### Search over share of Cd replaced by Hg for a target mean nearest-neighbour distance in CdTe (zinc blende)

Using PET-OMAD-S in UPET, we searched for the share of Cd replaced by Hg that brings the mean nearest-neighbour distance of CdTe (zinc blende) to 2.8127 Å, with a tolerance of 0.0005 Å. Only the settings 0, 25, 50, 75 and 100 % were available for runs, and no values between them have been computed.

The first run, at 50 %, gave 2.8163 Å. Since the value was above the target and one run alone gave no indication of direction, we tried 100 % next and obtained 2.8237 Å. A straight line through the last two runs reaches the target at about 26 %. The nearest available setting is 25 %, and the run there gave 2.8143 Å. The last step went in the right direction but not far enough, so we continued further to 0 %, which gave 2.8129 Å. That is close enough to the target of 2.8127 Å, and no further runs were needed.